### Pressure at which CoNiRuSi6 (P3m1) attains the wanted density

Sought is the pressure at which CoNiRuSi6 (P3m1) has a density of 5.36 g/cm³, within 0.03 g/cm³. Calculations with PBE in VASP are used. Only 0, 5, 10, 15 and 20 GPa are supported as settings for new runs.

A first run is made at 0 GPa, giving 5.19 g/cm³. It is known that pressure raises the density. With the current value too low, 5 GPa was therefore chosen next, and 5.35 g/cm³ was obtained. With this, 5.36 g/cm³ is matched within the tolerance after two runs, and the search is closed.